### Sheets that contain tin: looking for a chosen electron affinity

The aim is to find, among 8 sheets that contain tin, one whose electron affinity is 5.226 eV to within 0.010 eV. Each candidate is calculated in turn with HSE03, using VASP. We took structures that had already been relaxed with PBE+D3(BJ). Earlier calculations give the band gap of each candidate, listed below.

<table>
<tr><th>candidate</th><th>form</th><th>band gap (eV)</th></tr>
<tr><td>SnPbI6</td><td>2 layers</td><td>1.200</td></tr>
<tr><td>ZnSn2O3</td><td>2 layers</td><td>2.156</td></tr>
<tr><td>Hf2TiSnS8</td><td>single layer</td><td>1.286</td></tr>
<tr><td>GeSnSe2S2</td><td>2 layers</td><td>0.728</td></tr>
<tr><td>SnS2</td><td>2 layers</td><td>2.142</td></tr>
<tr><td>SnSeS</td><td>single layer</td><td>1.438</td></tr>
<tr><td>SnSe2</td><td>4 layers</td><td>1.023</td></tr>
<tr><td>GeSn3Se8</td><td>single layer</td><td>0.873</td></tr>
</table>

Past results for sheets that contain tin point the way: a larger band gap has mostly come with a smaller electron affinity, and the choice follows from that.

To start, we calculate ZnSn2O3 and get 3.079 eV. That is too low, so a crystal with a smaller band gap is next: GeSnSe2S2, whose band gap is 0.728 eV. It gives 5.423 eV. A linear estimate based on the last two results gives a band gap of roughly 0.848 eV. Among those left, GeSn3Se8 is closest at 0.873 eV. Its result is 5.392 eV. The result is too high, so the next band gap should be larger. SnSe2 has 1.023 eV. It gives 5.227 eV. That fits the target of 5.226 eV, so this crystal is the answer.